Finding the pressure that gives ZnS (P6_3mc) a target lattice parameter a

We determine, through calculations with AM05 in VASP 6.6.1, the pressure at which the lattice parameter a of ZnS (P6_3mc) equals 3.73 Å within 0.01 Å. Only the settings 0, 1.5, 3 and 4.5 GPa were available for the calculations, and any answer must be drawn from them.

The first run, at 0 GPa, gives 3.80 Å. The value so far was too high. Because pressure usually shortens the lattice parameters, the next run used 1.5 GPa, which gave 3.77 Å.

From the last two runs, a linear estimate puts the target at roughly 3.5 GPa. At 3 GPa, the closest setting available, the result is 3.75 Å. Drawing a straight line through the last two results places the target near 4.5 GPa. The run at 4.5 GPa, the nearest possible setting, gives 3.73 Å. The value is therefore acceptable, and the search concludes after four runs in total.